For 13 crystals of 5 elements, the band gap is calculated successively with HSEsol in VASP until one is found with a value of 3.958 eV, within 0.200 eV. Prior to these calculations, the structures were relaxed with PBEsol.

The following table lists the candidates together with their mean atomic mass, which is already known.

| candidate | structure | mean atomic mass (u) |
|---|---|---|
| BaSrZrSnO6 | P4_2/mmc | 53.1 |
| CsKInAgCl6 | F-43m | 60.7 |
| La2YScBe4O10 | P1 | 33.8 |
| MgSc2ZnAl2O8 | Imm2 | 25.8 |
| KLaHfTiO6 | F-43m | 50.0 |
| BaSrTiSnO6 | Pmm2 | 48.8 |
| Na2Li2VInO6 | Cm | 26.8 |
| BaZrSnPbO6 | Pmm2 | 65.0 |
| Mg3ZnCd2Se3S3 | P31m | 58.0 |
| SiGeSnPbO8 | P2 | 46.2 |
| CsRbMnHgF6 | P4_2/mmc | 58.8 |
| HfSiGePbO8 | P2 | 51.2 |
| Ga6In6Sb2AsP9 | Pm | 71.0 |

In crystals of 5 elements, a higher mean atomic mass has usually been associated with a smaller band gap. This observation, limited to crystals of 5 elements, guides the order in which candidates are examined. The first candidate is CsKInAgCl6, and its band gap comes out at 2.111 eV. Because this value is below the target, the next calculation concerns SiGeSnPbO8, whose mean atomic mass is lower, at 46.2 u. It returns 2.544 eV. As the result is too low, Na2Li2VInO6 is chosen next, its mean atomic mass of 26.8 u being lower. It produces 4.032 eV. Accordingly, this is the crystal sought, and no further candidates need to be examined.